# Crystals that contain ruthenium: selection by formation energy

Target: a formation energy of -0.3704 eV/atom, within 0.0800 eV/atom, among 16 crystals that contain ruthenium. Each candidate is calculated separately with r2SCAN in the unnamed code. The following table gives the mean atomic mass, known beforehand, for every candidate.

<table>
<tr><th>candidate</th><th>structure</th><th>mean atomic mass (u)</th></tr>
<tr><td>IrRu11</td><td>Pmm2</td><td>108.67</td></tr>
<tr><td>Ti3AlRu2</td><td>P4/mmm</td><td>62.12</td></tr>
<tr><td>V2RuWO10</td><td>Pmn2_1</td><td>39.06</td></tr>
<tr><td>Al6CoRh3Ru2</td><td>Pmmm</td><td>60.97</td></tr>
<tr><td>Rh3Ru</td><td>Cu3Au type</td><td>102.45</td></tr>
<tr><td>NbPtRu2</td><td>P4/mmm</td><td>122.53</td></tr>
<tr><td>AlGaRu2</td><td>P4/mmm</td><td>74.71</td></tr>
<tr><td>KLaRu2O6</td><td>Amm2</td><td>47.61</td></tr>
<tr><td>Al4Co2RhRu</td><td>I4/mmm</td><td>53.72</td></tr>
<tr><td>Al3CoRu2</td><td>Cmmm</td><td>57.00</td></tr>
<tr><td>Fe7Ru</td><td>Fm-3m</td><td>61.50</td></tr>
<tr><td>Ru2AsSe</td><td>Pmm2</td><td>89.01</td></tr>
<tr><td>TiNbRuMo</td><td>F-43m</td><td>84.45</td></tr>
<tr><td>TiIrRuGe</td><td>P4mm</td><td>103.45</td></tr>
<tr><td>NbRu2</td><td>I4/mmm</td><td>98.35</td></tr>
<tr><td>Zr2Ni2PtRuSi4</td><td>C222</td><td>70.83</td></tr>
</table>

The selection uses a trend seen in earlier results for crystals that contain ruthenium: a higher mean atomic mass mostly comes with a higher formation energy.

Ti3AlRu2 is taken first. Result: -0.6661 eV/atom. The result is too low. AlGaRu2, with a higher mean atomic mass of 74.71 u, follows and gives -0.5254 eV/atom. By a linear estimate, the target corresponds to a mean atomic mass of roughly 88.58 u. Of those left, Ru2AsSe, at 89.01 u, is the closest and yields 0.0768 eV/atom. A straight line through the last two results puts the target at a mean atomic mass of about 78.39 u. Of the remaining candidates, TiNbRuMo comes nearest (84.45 u). It gives -0.3884 eV/atom. This meets the target within the tolerance, and the search among the crystals ends here.